### Reaching a target density in SnPbO3 (cubic perovskite) by varying the pressure

The aim is to find the pressure at which the density of SnPbO3 (cubic perovskite) reaches 8.837 g/cm³, within 0.020 g/cm³. Calculations with PET-OMat-S in UPET 0.3.1 are used to answer this. Only the settings 0, 2, 4 and 8 GPa were available for the runs.

A first calculation at 4 GPa returns 9.063 g/cm³. At this point the result is too high. It is known that pressure raises the density. This points the search toward 2 GPa, where the value is 8.950 g/cm³. According to a straight line through the previous two runs, the target lies at about 0.0 GPa. At 0 GPa, the setting closest to this, the calculation gives 8.832 g/cm³. The value is close enough to the target, and the search ends after three runs.